**Selecting from crystals that contain magnesium by minimum direct gap**

Calculations with PBE+D3 in CP2K, one candidate at a time, look for a minimum direct gap of 6.50 eV within 0.10 eV among 11 crystals that contain magnesium. Each candidate's formation energy is already known from earlier calculations:

```
candidate   structure  formation energy (eV/atom)
MgZn3HgTe5        R3m                     -0.4301
MgZnCl4          C2/m                     -1.5586
MgAl2N2          R-3m                     -1.0019
MgZnSe2          Cmmm                     -0.8894
CaMgF4           Cmmm                     -3.6630
MgZnSe2            Cm                     -0.9449
MgZnSn2O4        I4mm                     -1.3819
MgZnBr4          Cmmm                     -1.2534
MgZnF4           Cmmm                     -2.8832
MgSiAs2         I-42d                     -0.3385
MgZnCl4          Cmmm                     -1.5038
```

In earlier results for crystals that contain magnesium, formation energies and minimum direct gaps mostly move in opposite directions: a higher formation energy usually means a smaller minimum direct gap. This guides the choice.

The first candidate, MgZnSn2O4, gives 1.55 eV.

Since the target is undershot, the next candidate is CaMgF4, whose formation energy is lower at -3.6630 eV/atom, and it returns 6.56 eV.

Match found after two runs: this crystal meets 6.50 eV within tolerance.